At which share of S replaced by Te does the lattice parameter c of MgCdS2 (Cm) come to 7.910 Å, within 0.040 Å? I answered this with PBEsol calculations in the unnamed code. The available settings are 0, 25, 50, 75 and 100 %. No runs are possible between or beyond these values.

The search began at 0 %, with a result of 7.000 Å.
Starting from the extreme setting gave a result below the target, so there was only one direction left to go. I moved to 50 %, and the result was 7.421 Å.
Closer, but not yet there. Going further, to 75 %, gave 7.648 Å.
The direction was right, but the step was too short, so the next run was at 100 %. It gave 7.899 Å.
Since this lies within the tolerance, no further runs were needed. The search took four runs in total.

All runs mentioned so far are listed below in the order in which they were run.

| share replaced (%) | c (Å) |
|---|---|
| 0 | 7.000 |
| 50 | 7.421 |
| 75 | 7.648 |
| 100 | 7.899 |